For VWS4 (single layer), at which biaxial strain in its plane does the work function come to 5.74 eV within 0.01 eV? This is settled by PBE calculations in SIESTA. We can run at -3, -1.5, 0, +1.5 and +3 % and at no other settings.

Starting at 0 %, the result is 5.81 eV. As the value is too high and a single run gives no direction, the next run is at +3 %. It comes out at 5.92 eV. The last two runs, joined by a straight line, point to roughly -1.9 %. Running at -1.5 %, the nearest available, gives 5.77 eV. Drawing a straight line through the last two points puts the target near -2.4 %. We run the nearest available setting, -3 %, and get 5.74 eV. That is near enough to 5.74 eV. Search finished after four runs.